### Share of Ti replaced by Sc and the lattice parameter c of TiSi (Pnma)

This section asks one question. What share of Ti replaced by Sc gives TiSi (Pnma) a lattice parameter c of 5.01 Å, within 0.01 Å? Runs with PBE in VASP 6.6.1 settle it. We can compute results at 0, 6.25, 12.5 and 25 %, and at no other setting.

A first run at 25 % gives 5.10 Å. The search started from an extreme setting. That run gave a value that was too high. All remaining settings therefore lie on one side. The next choice was 6.25 %, which gave 5.03 Å. A straight line through the last two runs reaches the target at about 0.9 %. The nearest available setting is 0 %. It gives 5.01 Å. This meets the target of 5.01 Å within the tolerance. The search ends after three runs.